The question is which pressure gives SiC (R3m) a density of 3.29 g/cm³, with a tolerance of 0.01 g/cm³. Runs with PBEsol in Quantum ESPRESSO settle it. We can run the calculation only at 0, 5, 10 and 20 GPa.

We begin at 0 GPa and obtain 3.22 g/cm³.

The value so far is too low. Since pressure raises the density, the next run moves to 5 GPa, which gives 3.29 g/cm³.

The value falls within the tolerance, which concludes the search.